## Which of the crystals of space group P2/c has the wanted band gap?

Exercise: which of 9 crystals of space group P2/c has a band gap of 2.916 eV, within 0.200 eV? The band gap is calculated with r2SCAN in the unnamed code, one candidate at a time. Earlier calculations give the mean nearest-neighbour distance of each candidate. They are listed below.

| candidate | mean nearest-neighbour distance (Å) |
|---|---|
| GdTaO4 | 1.9817 |
| NbTlO4 | 1.9642 |
| NiWSe4 | 2.4221 |
| SnSiO3 | 1.7316 |
| TiTaV2C4 | 2.1053 |
| ScTaO4 | 1.9520 |
| NiWO4 | 1.8742 |
| CaCuAuSn2 | 2.7391 |
| TaBiO4 | 2.0066 |

Among crystals of space group P2/c, a larger mean nearest-neighbour distance mostly goes with a smaller band gap. This is known from earlier results, and it guides our choice.

For CaCuAuSn2, the first candidate, we get 0.000 eV.

Too low. We move to a smaller mean nearest-neighbour distance and choose TiTaV2C4 (2.1053 Å). This gives 0.000 eV.

The result lies below the target. So we turn to SnSiO3, which has a smaller mean nearest-neighbour distance of 1.7316 Å. Its value is 2.808 eV.

This crystal is the one we were looking for.